### Search over thickness of a film with (100) faces for a target surface energy of Si3C (Pmn2_1)

The target was a surface energy of 1.36 J/m² for Si3C (Pmn2_1), with a tolerance of 0.01 J/m², and the setting to find was the thickness of a film with (100) faces. All runs used PET-OMat-S in UPET. I was limited to runs at 5, 6.7, 8.4 and 10 Å, so no intermediate settings were tried.

The starting point was 10 Å, and the run there gave 1.22 J/m². The result from the first run, made at an end setting, was too low. Because no setting existed past that end, the search could only continue in one direction, and 6.7 Å gave 1.30 J/m². Still not far enough, though the direction was right, so I continued to 5 Å. That gave 1.36 J/m². With 1.36 J/m² at 5 Å, the target of 1.36 J/m² was met, after three runs.